At which biaxial strain in the (001) plane does the strain normal to the plane of CuAu4 (C2/m) reach −2.0 %, within 0.2 %? Calculations with PBE in VASP 6.6.1 answer this. Calculations can be run at -1, -0.5, +0.5 and +1 % only.

At −0.5 % the result is 0.9 %. So far the result is too high, and because a crystal that is stretched in a plane usually gets thinner across it, the search moves to +1 %: −1.9 %. This meets the target within the tolerance. The search ends after two runs.